Strain along [100] under uniaxial stress required for a given mean nearest-neighbour distance in BaSrTi2O6 (Pmm2)

The aim is the strain along [100] under uniaxial stress giving BaSrTi2O6 (Pmm2) a mean nearest-neighbour distance of 2.0878 Å, within 0.0007 Å, found by PBEsol calculations in VASP. Values exist only at 0, +0.75, +1.5 and +2.25 %, with no intermediate settings.

At 0 % the result is 2.0784 Å. The result is too low, and because stretching a crystal usually moves its atoms apart, the correction points toward +1.5 %. The run there gives 2.0863 Å. The last step went the right way but not far enough, so +2.25 % is next, giving 2.0898 Å. Neither +1.5 % nor +2.25 %, adjacent among the available settings, gives a result within the tolerance of the target value, although the target of 2.0878 Å lies between them. The best available is +1.5 %, at 2.0863 Å. The straight line joining the two results meets the target at about +1.82 %.

The following table lists all runs in chronological order.

```
strain (%),mean nearest-neighbour distance (Å)
0,2.0784
1.5,2.0863
2.25,2.0898
```